The target is a bulk modulus of 36.4 GPa ± 1.0 GPa for CdTe (zinc blende). The share of Cd replaced by Zn is varied and each setting is evaluated with bond-order in LAMMPS. Calculations are available only at the following settings: 0, 25, 50, 75 and 100 %.

An initial run at 100 % gives 58.3 GPa. An extreme setting was tried first. Its result was too high, which leaves only the settings on one side of it. Of these, 75 % is run next and gives 47.8 GPa. From a straight line through the last two runs, the target lies at about 48 %. The run at 50 %, the closest available setting, gives 45.3 GPa. The change was in the right direction but insufficient. Continuing to 25 % gives 39.7 GPa. A linear fit to the two most recent results places the target near 10 %. At 0 %, the nearest setting available, the result is 37.0 GPa. With this result inside the tolerance, the search concludes after five runs.